### Finding the biaxial strain in the (110) plane at which SrTaO3 (cubic perovskite) attains a chosen volume per atom

This section concerns the biaxial strain in the (110) plane needed for the volume per atom of SrTaO3 (cubic perovskite) to reach 13.74 Å³, within a tolerance of 0.03 Å³. I ran PET-MAD-S 1.6 calculations in UPET 0.3.1 at successive settings. Calculations can be carried out only at the following settings: 0, +1.5, +3 and +4.5 %.

My first run used 0 % and gave a value of 13.05 Å³. Given that stretching a crystal usually gives it more volume, and that the value so far was too low, the appropriate next setting was +1.5 %. At this setting I found 13.27 Å³. A straight line through the last two runs reaches the target at about +4.7 %. The nearest available setting is +4.5 %, which gave 13.72 Å³. This lies within the tolerance around the target of 13.74 Å³, so I ended the search after three runs.